# A hunt through crystals that contain scandium for a target effective hole mass

Here the goal is an effective hole mass of 1.27 mₑ, to within 0.04 mₑ, and the candidates are 13 crystals that contain scandium. Using PBE in FLEUR MaX-R8.1, we calculate them one at a time. These calculations start from structures that had already been relaxed with another method, PBEsol.

Previous calculations provide a starting point: the band gap of each candidate, shown here.

```
candidate	structure	band gap (eV)
Y2ScAlN4	P-42m	0.9
ScGaSb2	P3m1	0.5
ScInN2	P4/nmm	0.5
ScGaInN3	P3m1	1.6
YSc2Al2N5	R-3m	0.4
LuScAl2O6	P-3m1	4.0
Y2ScGaN4	P2/m	0.5
Sc4InN5	I4/m	1.0
ScNbO4	P-4m2	1.9
ScAl2GaN4	P-42m	3.0
ScTaO4	P-4m2	2.6
Sc2AlGaO6	P-6m2	3.3
Sc2GaN3	P-3m1	0.8
```

Past results for crystals that contain scandium point the way, since a larger band gap in these crystals has mostly come with a larger effective hole mass.

The search begins with ScInN2, giving 0.52 mₑ. Since the value falls short, we look for a larger band gap and choose ScNbO4, with 1.9 eV. Its result is 1.27 mₑ. This is the crystal we were looking for.